Adjustment of thickness of a film with (110) faces to reach a target minimum direct gap in InAgSe2 (I-42d)

Calculations with r2SCAN+D3(BJ)-ATM in the unnamed plane-wave code are used to find the thickness of a film with (110) faces at which the minimum direct gap of InAgSe2 (I-42d) comes to 1.357 eV, to within 0.030 eV. Calculations are available only at 6.4, 8.6, 10.7 and 12.9 Å.

Starting at 12.9 Å, the calculation gives 1.189 eV. A value that is too low at the very edge of the range leaves only one direction open. Accordingly, 8.6 Å is tried next, with a result of 1.454 eV.

As the target falls between the values obtained at 8.6 Å and 12.9 Å, an intermediate run is made at 10.7 Å. The result is 1.346 eV. This satisfies the tolerance. The search therefore ends, having required three runs in total.